Searching crystals that contain gallium for a given minimum optical phonon frequency

Problem: which of the 16 crystals that contain gallium has a minimum optical phonon frequency of 53.81 cm⁻¹, to within 7.00 cm⁻¹? The minimum optical phonon frequency is calculated with PBEsol in Quantum ESPRESSO 7.5, one candidate at a time. We begin with the bulk modulus of each candidate, known from earlier calculations.

```
candidate	bulk modulus (GPa)
GaInS2 (Pmn2_1)	35.6
LiGa2Ir (Heusler)	140.4
ZrGaAu (half-Heusler)	130.7
AlGa2N3 (P3m1)	193.4
GaIn2Sb3 (I-4m2)	45.7
GaAlN2 (I-42d)	195.5
GaInAsP (Pmm2)	68.0
Ga4SbAs2P (R3m)	66.1
HfGaAu (half-Heusler)	136.8
Ga3InSb4 (P-4m2)	48.2
GaBSbP (P3m1)	91.9
AlGa2As2P (P3m1)	75.5
GaAlN2 (P4/mmm)	248.9
ScGaO3 (R32)	201.6
Al2GaAs2P (I-4m2)	76.3
ScGa5N6 (P-4m2)	179.6
```

Earlier results suggest that, for crystals that contain gallium, a higher bulk modulus usually comes with a higher minimum optical phonon frequency, so we choose accordingly.

1. The first candidate is ScGa5N6. Its minimum optical phonon frequency comes out at 86.42 cm⁻¹.
2. The result is too high, so a crystal with a lower bulk modulus comes next: LiGa2Ir, with a bulk modulus of 140.4 GPa. It gives 149.52 cm⁻¹.
3. Contrary to the rule of thumb, LiGa2Ir took the result further from the target. The bulk modulus alone does not decide the matter, and we go on. Since the value exceeds the target, we choose a lower bulk modulus: GaInS2 (35.6 GPa), which gives 48.73 cm⁻¹.

This is the crystal we were looking for, so the search ends here.